## Searching crystals that contain nitrogen for a given band gap

We want to find, among 11 crystals that contain nitrogen, one with a band gap of 1.38 eV (within 0.08 eV). Each candidate is calculated in turn using rev-vdW-DF2 in Quantum ESPRESSO. From earlier calculations, the mean nearest-neighbour distance of each candidate is already known:

\begin{tabular}{lrr}
\hline
candidate & structure & mean nearest-neighbour distance (Å) \\
\hline
AgCSN & P2\_1/m & 1.61 \\
BN & Fmm2 & 1.45 \\
InAlN2 & Pmma & 1.87 \\
B6AsN5 & P-62m & 1.51 \\
Al4In2SbN5 & P3m1 & 2.03 \\
AlB5P2N4 & P3m1 & 1.69 \\
P4IN & P3m1 & 2.31 \\
BSbN2 & P-3m1 & 1.85 \\
Ga8P3N5 & P3m1 & 2.07 \\
ScAuIN & R3m & 2.49 \\
AlBAsN & Amm2 & 1.68 \\
\hline
\end{tabular}

For crystals that contain nitrogen, earlier results show that those with a larger mean nearest-neighbour distance mostly have a smaller band gap. That helps decide which candidate to try next.

Starting with InAlN2, the calculated band gap is 0.65 eV.

The value is below the target. A crystal with a smaller mean nearest-neighbour distance is needed, so I took AgCSN (mean nearest-neighbour distance of 1.61 Å), and it gives 1.88 eV.

The linear estimate from the last two results is a mean nearest-neighbour distance of roughly 1.72 Å. AlB5P2N4, with 1.69 Å, is the closest of those left, and its result is 0.74 eV.

A linear estimate based on the last two results points to a mean nearest-neighbour distance of around 1.65 Å. I took AlBAsN, whose mean nearest-neighbour distance of 1.68 Å is closest, and got 1.43 eV.

With this result the crystal counts as a match for 1.38 eV, and no further candidates need to be checked.